Looking through sheets that contain germanium for a target electron affinity

To find, among 12 sheets that contain germanium, the one with an electron affinity of 2.8 eV, within 0.1 eV, I calculated the candidates one by one using LDA in VASP 6.6.1. For the structures, I took the ones previously relaxed with rev-vdW-DF2.

The following table gives the band gap of all the candidates, as found in earlier calculations.

```
candidate           form  band gap (eV)
Ge2PBr      single layer            1.1
GeSnSe2         4 layers            0.6
TlGeF3          2 layers            3.3
Sc2Ge2Se5   single layer            0.9
GeSnS3          2 layers            1.4
GePbS3      single layer            2.1
GeS             2 layers            1.4
GeSnBi4Te8      2 layers            0.5
Ge2NCl          2 layers            0.9
Ge4Te2SeS       2 layers            0.6
Ge2SeS      single layer            1.2
GeBi2Te4    single layer            0.9
```

In earlier results for sheets that contain germanium, the ones with a larger band gap mostly have a smaller electron affinity, so I picked candidates with that in mind.

1. To begin with I took GeBi2Te4, which gave 4.5 eV.
2. That is too high, so next I took a crystal with a larger band gap: TlGeF3, whose band gap is 3.3 eV. It gave 2.8 eV.

That makes this crystal the one being looked for, and the search stops here.